This section seeks the biaxial strain in the (010) plane that brings the density of Sb4Te3Se3 (Pmn2_1) to 6.41 g/cm³, within 0.01 g/cm³. The calculations are done with PBE+D3(BJ) in VASP. Within this work, runs are possible at -1, -0.5, 0, +0.5 and +1 % and at no other settings.

At 0 %, the first run yields 6.37 g/cm³. It is known that stretching a crystal usually lowers its density. With the present value too low, the next run therefore uses -1 %, which yields 6.44 g/cm³.

A straight line through the last two runs reaches the target at about -0.57 %. The nearest available setting is -0.5 %, and it gives 6.41 g/cm³. Since this result is close enough to the target of 6.41 g/cm³, the search ends.